### The biaxial strain in the (0001) plane at which Pb2SeS (R-3m) reaches a given volume per atom

The runs below search for the biaxial strain in the (0001) plane that gives Pb2SeS (R-3m) a volume per atom of 28.48 Å³, allowing 0.06 Å³ either way. They were done with PBE in Quantum ESPRESSO 7.5. The data set contains runs for 0, +1.5, +3 and +4.5 %, and for no other settings.

At +4.5 %, the first calculation gives 29.66 Å³. At this point the value is too high. The search continues on the side given by the fact that stretching a crystal usually gives it more volume, which leads to +1.5 % and a result of 28.89 Å³. The last two runs define a straight line that meets the target at about -0.1 %. The nearest setting available is 0 %, where the calculation gives 28.47 Å³. This meets the target of 28.48 Å³ within the tolerance. The search took three runs in total.